### Which share of Ge replaced by C gives the target Debye temperature in Si7Ge8Sn (F-43m)

For Si7Ge8Sn (F-43m), the Debye temperature is to be brought to 983.62 K within 30.00 K by choosing the share of Ge replaced by C. Runs use LDA in the unnamed code. Runs are possible only at 0, 12.5, 62.5, 87.5 and 100 %.

At 0 %, the first calculation gives 420.15 K.

62.5 % comes next and gives 583.59 K. The opening run, made at the end of the range, came out too low, which left only one direction to search.

The step was in the right direction but fell short. A run at 87.5 % gives 789.83 K.

Still short of the target, so the search continues in the same direction to 100 %, giving 969.98 K.

This is close enough, and the search ends.